**Finding the pressure at which Li2TiGeO5 (P4/nmm) attains a chosen volume per atom**

I sought the pressure at which the volume per atom of Li2TiGeO5 (P4/nmm) reaches 10.2 Å³ within 0.1 Å³, using PBEsol calculations in VASP. Calculations can be carried out only at the following settings: 0, 5, 10 and 15 GPa.

I began at 0 GPa and obtained 10.7 Å³. Given that pressure lowers the volume per atom, and that the value so far was too high, the appropriate next setting was 10 GPa. At this setting I found 9.8 Å³. The last two runs, joined by a straight line, point to about 5.6 GPa. At 5 GPa, the closest available setting, I obtained 10.2 Å³. This lies within the tolerance around the target of 10.2 Å³, so I ended the search after three runs.

Below, each of the runs described above appears in the order in which I performed it.

\begin{tabular}{lr}
\hline
pressure (GPa) & volume per atom (Å³) \\
\hline
0 & 10.7 \\
10 & 9.8 \\
5 & 10.2 \\
\hline
\end{tabular}